Target effective hole mass within a group of crystals that contain gallium

Search over 15 crystals that contain gallium for an effective hole mass of 1.18 mₑ, within 0.04 mₑ. Method: r2SCAN. Program: VASP. One candidate per run.

Earlier calculations give the minimum direct gap of each candidate:

| candidate | structure | minimum direct gap (eV) |
|---|---|---|
| AlGaB4N6 | Pm | 3.45 |
| Al2GaAs3 | Imm2 | 1.99 |
| Al2Ga3Sb5 | C2 | 1.01 |
| GaCuS2 | P6_3/mmc | 0.90 |
| Ga5SbAs2P2 | Imm2 | 0.84 |
| LiGaTe2 | I-42d | 2.18 |
| YAlGa2N4 | I-4 | 2.95 |
| Al2GaInSb4 | Cm | 0.74 |
| GaAgTe2 | I-42d | 0.72 |
| Sc4GaIn2N7 | I4mm | 0.73 |
| BaZrGa2O6 | P4/mmm | 2.58 |
| Al2Ga3InAs6 | Cm | 0.99 |
| AlGaIn2Sb4 | P-4m2 | 0.43 |
| AlGaIn6S8 | Amm2 | 1.12 |
| AlGaCdTe4 | I-4 | 2.05 |

Earlier results for crystals that contain gallium show that a larger minimum direct gap mostly goes with a larger effective hole mass. This guides the choice. Run 1 is AlGaIn6S8. Its effective hole mass comes out as 0.57 mₑ. Too low, so the search moves to a larger minimum direct gap. BaZrGa2O6 has 2.58 eV and gives 1.18 mₑ. That matches 1.18 mₑ. Search done after two runs.